Calculations with PET-MAD-S 1.6 in UPET are used to search 12 crystals that contain aluminium for one whose longitudinal speed of sound comes to 5.17 km/s, allowing a deviation of 0.20 km/s, with one candidate calculated at a time. The mean atomic mass of each candidate is already known and is listed in the table below.

| candidate | structure | mean atomic mass (u) |
|---|---|---|
| Nb4Al2CN | P-3m1 | 56.5 |
| HfAl2 | P6/mmm | 77.5 |
| AlCdAgTe3 | Cm | 105.0 |
| Al4InSb2As3 | Cm | 69.1 |
| Y2Sc5AlN8 | P4/mmm | 33.9 |
| Al7Ga2InSb6As4 | Pm | 73.7 |
| Al2InSbN4 | Pm | 43.3 |
| Sc6AlIn3N10 | Pm | 39.1 |
| Al3InSb2P2 | Cm | 62.7 |
| AlGaS3 | Cc | 38.6 |
| Al3Ga4InSb8 | R3m | 90.5 |
| Al2CuPt | P3m1 | 78.1 |

For crystals that contain aluminium, earlier results indicate that a higher mean atomic mass mostly comes with a lower longitudinal speed of sound. This relation is used to direct the search.

1. The search begins with Al2CuPt, whose longitudinal speed of sound comes out as 4.60 km/s.
2. The result lies below the target, so the next candidate should have a lower mean atomic mass. This is Al4InSb2As3, whose mean atomic mass is 69.1 u, and it yields 4.79 km/s.
3. A linear estimate from the two latest results gives a mean atomic mass of about 51.1 u for the target, and Nb4Al2CN, which at 56.5 u comes nearest among the remaining crystals, gives 7.09 km/s.
4. A straight line through the last two results puts the target at a mean atomic mass of about 67.0 u. Among the remaining candidates, Al3InSb2P2 comes nearest, with 62.7 u, and it gives 5.07 km/s.

This crystal thus meets the target of 5.17 km/s, which concludes the search.